Selection from crystals of space group R3m that contain nitrogen by density

Among 11 crystals of space group R3m that contain nitrogen, a density of 4.732 g/cm³ (tolerance 0.300 g/cm³) is sought. Each candidate is calculated in turn with PBE using Quantum ESPRESSO. The table below lists the mean atomic mass already known for each candidate.

| candidate | mean atomic mass (u) |
|---|---|
| Zr3N2 | 60 |
| HfMoCN | 75 |
| In2PN | 69 |
| AlAuN2 | 63 |
| ZrHf3CN3 | 85 |
| YSc3AlN5 | 32 |
| ZrHf2N2 | 95 |
| ScAl2In2N5 | 40 |
| ZrMoCN | 53 |
| ScGa2InN4 | 44 |
| TiMoCN | 42 |

Earlier results for crystals of space group R3m that contain nitrogen show that those with a higher mean atomic mass mostly have a higher density. This guides the choice. Starting with ScGa2InN4 gives a density of 6.696 g/cm³. Since the value is above the target, a candidate with a lower mean atomic mass follows: ScAl2In2N5, at 40 u. Result: 4.888 g/cm³. This is the crystal sought, and the search ends.